**Matching a target elastic constant C11 within crystals that contain aluminium**

Looking among 14 crystals that contain aluminium for an elastic constant C11 of 322 GPa within 9 GPa. Elastic constant C11 is calculated for one candidate at a time, with SevenNet-0 in SevenNet.

Formation energy for each candidate, from earlier calculations:

```
candidate  structure  formation energy (eV/atom)
YAl2GaO6          R3                      -2.799
Al4AsP3         R-3m                      -0.390
ScAl2RuO6         R3                      -2.524
SrZrAl2O6     P4/mmm                      -2.935
NaAlPt3       P6/mmm                      -0.625
BaHfAl2O6     P4/mmm                      -2.876
AlIn2As2P      I-4m2                      -0.318
Sc2AlInN4     P4/mmm                      -1.105
AlGaIn2O6         R3                      -1.983
Al4As3P         P3m1                      -0.525
K2Al2SO3        R-3m                      -2.236
Al2CoRh       P4/mmm                      -0.863
Zr10Al3P3      P-62m                      -0.745
YAlO3            R32                      -3.125
```

In earlier results for crystals that contain aluminium, the elastic constant C11 is mostly lower when the formation energy is higher. This is used to pick candidates.

First candidate: SrZrAl2O6, elastic constant C11 337 GPa.

To bring the result down, YAl2GaO6 was tried, having a higher formation energy of -2.799 eV/atom. It gives 320 GPa.

This is the crystal sought, found after two runs.